This part of the data set looks for a crystal among 15 crystals that contain sulfur whose minimum direct gap is 2.69 eV, to within 0.09 eV. Candidates are calculated one after the other with HSE06@PBE in GPAW. The crystal structures used here had already been relaxed with PBEsol before these calculations were run. The known mean atomic masses of the candidates are given in the table that follows.

| candidate | mean atomic mass (u) |
|---|---|
| LaAgSO (P4/nmm) | 74 |
| Zr3HfS8 (P-4m2) | 59 |
| Zn4SiS6 (Cc) | 44 |
| SrLi2SnS4 (I-42m) | 44 |
| PtSn3SeS7 (R3m) | 71 |
| Cs2HgS2O6 (R-3m) | 57 |
| Ba2MgSO6 (Fm-3m) | 43 |
| Cd4Se3S (Cm) | 90 |
| KPH2SO3 (Cm) | 19 |
| Mg2SeS (P3m1) | 40 |
| Cd6TeSe3S2 (P31m) | 92 |
| Zn3CdSe2S2 (P3m1) | 66 |
| Zn4Se3S (Cm) | 66 |
| Zn3Cd3SeS5 (P3m1) | 64 |
| SiGeSnS6 (P2) | 46 |

The choice of candidates followed a trend seen in earlier results for crystals that contain sulfur, where a higher mean atomic mass mostly comes with a smaller minimum direct gap.

For PtSn3SeS7, the first crystal tried, the result is 1.46 eV.

Since the value lies below the target, the search moves to a lower mean atomic mass and takes SiGeSnS6 (46 u), which yields 2.11 eV.

The last two results, joined by a straight line, point to a mean atomic mass of about 24 u. Since KPH2SO3 comes nearest among those left, with 19 u, it is calculated next and gives 6.05 eV.

From a straight line through the previous two points, the target should correspond to a mean atomic mass of about 42 u. The candidate nearest to this is Ba2MgSO6, with 43 u, which gives 3.42 eV.

Since the value lies above the target, the search moves to a higher mean atomic mass and takes Zn4SiS6 (44 u), which yields 2.74 eV.

This crystal is the one that was looked for, and the search stopped here.